**Screening crystals that contain cadmium for a set volume per atom**

This search runs through 10 crystals that contain cadmium, one PET-MAD-S 1.6+D3(BJ) calculation in UPET 0.3.1 at a time, until a volume per atom of 32.0 Å³, within 0.6 Å³, turns up.

Below, each candidate appears with its known mean atomic mass.

```
candidate            mean atomic mass (u)
Cd3TeSeS (P3m1)                     95.98
Mg2Cd2Te2SeS (Pmm2)                 79.96
Be2Cd2SeS3 (Pmm2)                   52.25
ZnCd2Te3 (Cm)                      112.17
HfCd2Cu4SnS8 (Amm2)                 64.54
MgCdW2O8 (P2)                       52.70
Zn3CdS4 (P3m1)                      54.60
Cd3Br2Cl4 (P-1)                     70.98
Cd3Br5Cl (Cm)                       85.80
CdHg3O4 (Pm)                        97.27
```

Earlier data on crystals that contain cadmium suggest that the mean atomic mass and the volume per atom rise together: a higher mean atomic mass mostly comes with a larger volume per atom. The choice of candidates follows this. The search starts with Cd3Br2Cl4. Its volume per atom is 26.2 Å³. The result falls short. The next candidate, Cd3Br5Cl, has a higher mean atomic mass of 85.80 u and yields 28.2 Å³. That is too low, so we pick a crystal with a higher mean atomic mass: CdHg3O4, with 97.27 u. It gives 15.2 Å³. The result for CdHg3O4 moves away from the target, against the rule of thumb, so the mean atomic mass is not all that counts. The search continues. Since the value lies below the target, we choose ZnCd2Te3 for its higher mean atomic mass, 112.17 u. Its result is 32.2 Å³. That matches the target of 32.0 Å³, and the search ends after four runs.